## Choice of share of P replaced by As for a target longitudinal speed of sound of Be2SiGeP4 (I-4)

We search for the share of P replaced by As that brings the longitudinal speed of sound of Be2SiGeP4 (I-4) to 6.86 km/s, within 0.09 km/s, using MACE-MPA-0+D3(BJ) calculations in MACE 0.3.16. Only the settings 0, 25, 50, 75 and 100 % are accessible to the calculations.

The run at 75 % comes first and gives 6.05 km/s.

Since the value is too low and one point gives no direction, 50 % is tried next, giving 6.45 km/s.

A straight line through the last two runs reaches the target at about 24 %. The nearest available setting, 25 %, gives 6.89 km/s.

The result is within tolerance, which ends the search after three runs.